### Which of the films that contain tungsten has the wanted density of states near the Fermi level

Which of 10 films that contain tungsten comes to a density of states near the Fermi level of 0.77 states/eV per atom, give or take 0.03 states/eV per atom? To find out, PBEsol calculations in GPAW are run for one candidate at a time. The following table gives, for each candidate, the mean nearest-neighbour distance obtained in earlier calculations.

| candidate | crystal structure | film | mean nearest-neighbour distance (Å) |
|---|---|---|---|
| WMo(010) | Imma | 6.7 Å | 2.6575 |
| TaWN2(11-20) | P-6m2 | 7.2 Å | 2.1069 |
| W2MoSi4Ge2(010) | C2/m | 9.1 Å | 2.5427 |
| Ta2VW3(010) | Cmmm | 4.5 Å | 2.6219 |
| Rb2WCl6(111) | Fm-3m | 11.4 Å | 2.5953 |
| CuW(100) | P4/nmm | 7.9 Å | 2.4990 |
| WSiC2(11-20) | P6_3mc | 6.2 Å | 1.8874 |
| Nb2W4Mo3(001) | – | 14 Å, Nb at the surface | 2.7067 |
| WMoC2(11-20) | P-6m2 | 5.8 Å | 2.0829 |
| WMo2(110) | I4/mmm | 11.1 Å | 2.6486 |

For films that contain tungsten, earlier calculations indicate that where the mean nearest-neighbour distance is larger, the density of states near the Fermi level is mostly higher as well. This trend steers the search.

1. The calculation for W2MoSi4Ge2(010), the first candidate, yields a density of states near the Fermi level of 0.54 states/eV per atom.
2. As the result is too low, the search moves to a larger mean nearest-neighbour distance and takes Nb2W4Mo3(001) (2.7067 Å), which comes out at 0.94 states/eV per atom.
3. Following a straight line through the last two results, the target should lie at a mean nearest-neighbour distance of about 2.6370 Å. The nearest candidate still available is WMo2(110), with 2.6486 Å, and it gives 0.75 states/eV per atom.

With this the result falls inside the tolerance, which identifies the crystal that was looked for.